Among 13 crystals that contain carbon, one with a density of 11.2 g/cm³, within 0.3 g/cm³, was to be found. Candidates were calculated one at a time with PET-OMAD-S in UPET 0.3.1.

Below, each candidate is given with its mean atomic mass, which was known in advance.

```
candidate,structure,mean atomic mass (u)
Hf2NbCN2,I4mm,82
ZrGeC2,P3m1,47
Hf5NbC3,P31m,113
Mo2C,CdI2 type,68
Ge3C,Cm,57
Si5GeC6,P3m1,24
TaVC2,R-3m,64
Hf3C2N,Immm,96
TaMoCN,P4/mmm,76
Ta2VCN2,Pm,75
WMo3C4,P6_3/mmc,65
SiC,zinc blende,20
TaNbC2,C2/c,74
```

For crystals that contain carbon, a higher mean atomic mass has been found in earlier results to go mostly with a higher density. The choice was guided by this. First, Si5GeC6 was calculated, with a result of 3.7 g/cm³. To bring the result up, TaMoCN was taken next, as its mean atomic mass of 76 u is higher. It gave 12.1 g/cm³. A straight line through the last two results puts the target at a mean atomic mass of about 70 u. Of the candidates left, Mo2C comes nearest (68 u), and it gave 9.2 g/cm³. The last two results, joined by a straight line, reach the target at a mean atomic mass of about 74 u. The candidate nearest to this, TaNbC2 (74 u), gave 11.3 g/cm³. The tolerance is met, so this is the crystal that was being looked for.